**Selecting among crystals that contain caesium by effective electron mass**

The aim here is to find which of 8 crystals that contain caesium has an effective electron mass of 0.232 mₑ within 0.050 mₑ, calculating the effective electron mass with PBEsol+D3(BJ) in SIESTA 5.4.2 for one candidate at a time. Earlier calculations give the minimum direct gap of every candidate, and these values are collected in the following table.

| candidate | structure | minimum direct gap (eV) |
|---|---|---|
| Cs2LiBiCl6 | P4/mmm | 0.93 |
| Cs2CuBiF6 | Fm-3m | 1.49 |
| Cs2NaBiF6 | Fm-3m | 5.20 |
| Cs2AgBiF6 | Fm-3m | 3.30 |
| Cs2InBiF6 | Fm-3m | 1.58 |
| CsLiSnN2 | P-4m2 | 0.88 |
| CsCdCO3F | P-6m2 | 1.63 |
| Cs4SeS4 | P-43m | 1.55 |

Since earlier results for crystals that contain caesium mostly pair a larger minimum direct gap with a larger effective electron mass, candidates were chosen with this in mind.

1. Cs2NaBiF6 is taken first, and its effective electron mass comes to 1.520 mₑ.
2. Since the result lies above the target, the next candidate has a smaller minimum direct gap. It is Cs2AgBiF6, at 3.30 eV, and it gives 0.730 mₑ.
3. The two most recent results, joined by a straight line, point to a minimum direct gap near 2.10 eV, and CsCdCO3F, with 1.63 eV the closest of those left, gives 0.380 mₑ.
4. Drawing a straight line through the last two points gives a minimum direct gap of roughly 0.92 eV for the target, and the nearest remaining candidate, Cs2LiBiCl6 (0.93 eV), yields 0.211 mₑ.

This is the crystal the search was looking for, so no further candidates were examined.